The task: find the biaxial strain in the (100) plane at which Li3PO4 (Pmn2_1) has a band gap of 7.57 eV, give or take 0.01 eV. Calculations with HSE06@PBE, run in GPAW, will answer it. Before these calculations, the crystal structures had been relaxed with PBE. In this tutorial, the only settings we can run are -1.5, -0.75, 0, +0.75 and +1.5 %.

The first calculation, at 0 %, gives 7.70 eV.

Too high so far. One run is not enough to tell the direction, so the next calculation is at +0.75 %, giving 7.63 eV.

A straight line through the last two runs reaches the target at about +1.39 %. The nearest available setting is +1.5 %, which gives 7.57 eV.

This result is close enough to the target of 7.57 eV, and the search stops here after three runs.